For SeC2S2N2 (Pnma), which biaxial strain in the (001) plane gives an effective hole mass of 2.04 mₑ, within 0.01 mₑ? Each run is a HISS calculation in the unnamed plane-wave code. The atomic positions and cells were relaxed with r2SCAN+D3(BJ) before this step. The calculations can be done at 0, +1.2, +2.4 and +3.6 % and at no other setting.

The first run is at +2.4 %. It gives 2.19 mₑ.

The result exceeds the target. To find the direction, a second run is made at +3.6 %. Result: 2.31 mₑ.

A straight line through the last two runs reaches the target at about +0.9 %. The nearest available setting is +1.2 %. It gives 2.09 mₑ.

Not far enough yet. Continuing in the same direction, the run at 0 % gives 2.04 mₑ.

The result is close enough to the target 2.04 mₑ. No further run is needed.